# Screening crystals that contain barium for one particular effective electron mass

The task is to find, among 10 crystals that contain barium, one with an effective electron mass of 0.69 mₑ, give or take 0.03 mₑ. Each candidate is calculated in turn with PBE+U in VASP.

For each candidate, the minimum direct gap comes from earlier calculations. They are listed below.

```
candidate,minimum direct gap (eV)
BaZrAl2O6 (R32),3.09
BaZrTiSnO6 (F-43m),2.65
BaTiO3 (cubic perovskite),2.22
BaAl2SnO6 (R32),0.33
BaMgZrTiO6 (F-43m),1.34
BaTiAl2O6 (R32),1.58
BaTiSO2 (P4/mmm),1.18
BaCaZrTiO6 (F-43m),2.59
Ba3Ti2SnO9 (P4/mmm),2.27
BaHfAl2O6 (R32),3.21
```

The choice of candidates draws on a trend seen in crystals that contain barium. There, a larger minimum direct gap mostly goes with a larger effective electron mass.

We start with BaCaZrTiO6. The calculation gives 0.62 mₑ. That is too low, so the next candidate should have a larger minimum direct gap. The choice is BaZrTiSnO6, whose minimum direct gap is 2.65 eV. It gives 0.68 mₑ. It lies within the tolerance, so this is the crystal that was sought. The search took two runs.